## Finding the share of Ge replaced by Sn at which Si3Ge3N8 (Cc) reaches a given density

In this exercise, the share of Ge replaced by Sn is varied until the density of Si3Ge3N8 (Cc) equals 4.762 g/cm³ within 0.030 g/cm³. The values are calculated with HSE06 using the unnamed code. Calculations are available only at the following settings: 0, 33.3, 66.7, 83.3 and 100 %.

We begin at 100 %, which yields 4.934 g/cm³. The first run was made at the extreme setting, and the value obtained is too high. Only settings on one side remain, so 83.3 % is taken next. It gives 4.857 g/cm³.

From a linear estimate based on the last two runs, the target should be reached at about 63 %. The run at 66.7 %, the nearest possible setting, gives 4.765 g/cm³. The target of 4.762 g/cm³ is reached at 66.7 %, where the value is 4.765 g/cm³. The search took three runs in total.